For MgZn2O3 (P3m1), we search for the share of Zn replaced by Cd at which the lattice parameter a equals 3.3814 Å within 0.0100 Å. All runs use r2SCAN in the unnamed plane-wave code. The set of possible settings consists of 0, 25, 50, 75 and 100 % and nothing in between.

At 100 %, the first calculation yields 3.4332 Å.

We start at the end of the available settings, and the value comes out too high. The remaining settings all lie on one side, so we take 50 % next and find 3.3429 Å.

The linear estimate from the last two runs points to about 71 %. We run at 75 %, the closest available setting, and obtain 3.3835 Å.

With this run the target 3.3814 Å is met within the tolerance. The search is complete after three runs.